Sought: a crystal among 15 crystals that contain aluminium with a minimum direct gap of 2.126 eV, to within 0.100 eV. Calculations use SCAN in GPAW 26.7.0, one candidate after another.

Earlier calculations give the formation energy of each candidate, as listed below.

| candidate | structure | formation energy (eV/atom) |
|---|---|---|
| LiAlGe | half-Heusler | −0.332 |
| Al2GaInSb4 | Cm | −0.193 |
| Al3BSb2As2 | Pmm2 | −0.093 |
| Al3As2P | I-4m2 | −0.651 |
| Al2SbAs | P-4m2 | −0.379 |
| AlGa4As5 | I-4 | −0.425 |
| Al2Ga2As3P | P-4m2 | −0.524 |
| Al2GaInP4 | Cm | −0.570 |
| AlGa5As4P2 | Pmm2 | −0.433 |
| Al2Ga2SbAs3 | P-4m2 | −0.370 |
| Al3InSb2As2 | Pmm2 | −0.333 |
| AlBN2 | P3m1 | −1.102 |
| AlP | zinc blende | −0.762 |
| Al2SbAs | P3m1 | −0.365 |
| AlGa2AsP2 | P3m1 | −0.503 |

Earlier results for crystals that contain aluminium show that those with a higher formation energy mostly have a smaller minimum direct gap, and this guides the choice.

The search starts with AlGa5As4P2, which gives 1.436 eV.

Too low, so the search moves to a lower formation energy. Al2GaInP4, at −0.570 eV/atom, gives 2.113 eV.

This crystal is the one that was looked for, so the search ends here.